Which of 10 crystals of space group P4/mmm gives a formation energy of −0.6364 eV/atom? We accept results within 0.0700 eV/atom. Calculations use PBE in VASP, one candidate at a time. We list the mean atomic mass of each candidate, which is already known.

\begin{tabular}{lr}
\hline
candidate & mean atomic mass (u) \\
\hline
FeMo & 75.90 \\
CuSnPF & 58.06 \\
LiScZn2O4 & 30.83 \\
CsTi2InO6 & 43.95 \\
YGa5Co & 70.92 \\
DyBi2O4F & 82.93 \\
La2Al8Ni & 50.22 \\
Zn2TeSe & 84.33 \\
CsKAu2 & 141.49 \\
MnFePt6 & 160.16 \\
\hline
\end{tabular}

Among crystals of space group P4/mmm, a higher mean atomic mass mostly goes with a higher formation energy. This comes from earlier results. It helps us pick the next candidate.

For LiScZn2O4, the first candidate, we get −1.7766 eV/atom. This is too low. So we pick a crystal with a higher mean atomic mass: Zn2TeSe, at 84.33 u. It gives −0.2486 eV/atom. From a linear estimate, the target sits at a mean atomic mass of about 70.75 u. YGa5Co (70.92 u) is the closest candidate left. We get −0.4667 eV/atom. A linear estimate from the last two points suggests a mean atomic mass near 60.49 u. The closest remaining crystal is CuSnPF, at 58.06 u. The result is −0.6689 eV/atom. This crystal meets the target of −0.6364 eV/atom within the tolerance. We stop here, after four runs.